**Finding the biaxial strain in the (100) plane that gives YScInN3 (I4mm) a chosen mean nearest-neighbour distance**

For YScInN3 (I4mm), the question is which biaxial strain in the (100) plane gives a mean nearest-neighbour distance of 2.243 Å within 0.002 Å. It is answered with PBEsol calculations, run in the unnamed code. Only the settings -2, -1, 0, +1 and +2 % are available for runs.

At 0 %, the first run yields 2.252 Å. It is known that stretching a crystal usually moves its atoms apart. As the value obtained so far is too high, the search moves to -2 %, and the result there is 2.228 Å.

Following a straight line through the last two runs, the target lies near -0.8 %. The next run uses -1 %, the nearest setting, and gives 2.242 Å. This is within the tolerance of the target, so the search ends after three runs.

For reference, all of these runs are collected in the following table in the order they were carried out.

```
strain (%)  mean nearest-neighbour distance (Å)
0                                         2.252
-2                                        2.228
-1                                        2.242
```